We search 9 crystals of space group P-3m1 for one with a maximum zone-centre phonon frequency without LO shift of 658.82 cm⁻¹, within 9.00 cm⁻¹, and calculate each candidate in turn with PET-OMat-S in UPET.

The following table gives the bulk modulus of the candidates, taken from earlier calculations.

| candidate | bulk modulus (GPa) |
|---|---|
| Al6Co2NiIr3 | 193 |
| Zr2InTe3 | 41 |
| Cu5AuSn6 | 72 |
| CuPtSn2 | 98 |
| MnZnS2 | 78 |
| Lu2MgC2 | 112 |
| ZrNbC2 | 247 |
| Hf2V | 110 |
| Ni2IrSi6 | 154 |

Among crystals of space group P-3m1, a higher bulk modulus mostly goes with a higher maximum zone-centre phonon frequency without LO shift, according to earlier results. This guides which candidate we try.

For CuPtSn2, the first candidate, we get 217.38 cm⁻¹.

Too low, so we pick Al6Co2NiIr3, with a higher bulk modulus of 193 GPa, and get 342.43 cm⁻¹.

The result is too low. Next comes ZrNbC2, whose bulk modulus is higher at 247 GPa, and it yields 659.38 cm⁻¹.

That makes this crystal the one we want, and we stop here.